The band gap of crystals that contain aluminium: a targeted search

Which of 12 crystals that contain aluminium has a band gap of 3.00 eV, within 0.10 eV? We answer this by calculating one candidate at a time with PW91 in ABINIT. We took the crystal structures from an earlier relaxation with PBEsol.

For every candidate, the mean atomic mass is known beforehand. It is given in the following table.

```
candidate             mean atomic mass (u)
ScAl2 (cubic Laves)                     33
GaAl3N4 (P3m1)                          26
ScAlInN3 (P3m1)                         38
AlAs (wurtzite)                         51
ScAl2N3 (P3m1)                          23
YScAlN3 (Amm2)                          34
Al2Pt (antifluorite)                    83
ScAlGaN3 (P3m1)                         31
GaAlSb2 (P3m1)                          85
GaAl3As4 (P3m1)                         56
InAlN2 (R3m)                            42
GaAlP2 (R3m)                            40
```

To guide the choice, we rely on a trend seen in earlier results for crystals that contain aluminium: where the mean atomic mass is higher, the band gap is mostly smaller.

Run 1: ScAlGaN3, which gives 1.39 eV. We are below the target and go to a lower mean atomic mass: the calculation for ScAl2N3, with a mean atomic mass of 23 u, yields 2.97 eV. That meets the target of 3.00 eV, so the search stops with this crystal.